Screening crystals of space group P3m1 that contain oxygen for a given density

Question: which of 13 crystals of space group P3m1 that contain oxygen reaches a density of 5.568 g/cm³, within 0.100 g/cm³? I compute candidates one by one using SCAN in VASP.

The mean atomic mass is already known for each candidate, as listed below.

| candidate | mean atomic mass (u) |
|---|---|
| ZrHfSO | 79.44 |
| La2LuYO6 | 63.77 |
| ZnCdO2 | 52.45 |
| HfSnSO | 86.31 |
| LaLuO3 | 72.38 |
| La2YAlO6 | 48.97 |
| HfTiSO | 68.60 |
| LaYO3 | 55.16 |
| LaAlO3 | 42.78 |
| YAlO3 | 32.78 |
| LuYO3 | 62.37 |
| La2YScO6 | 50.77 |
| LaScO3 | 46.37 |

Guide for the choice: in earlier results for crystals of space group P3m1 that contain oxygen, crystals with a higher mean atomic mass have mostly had a higher density. First, HfSnSO: 7.647 g/cm³. Above the target, so the next candidate should have a lower mean atomic mass. La2LuYO6, at 63.77 u, gives 7.208 g/cm³. The result is above the target. Next is LaScO3, whose mean atomic mass is lower at 46.37 u. It gives 5.579 g/cm³. It matches the target of 5.568 g/cm³, and I stop after three runs.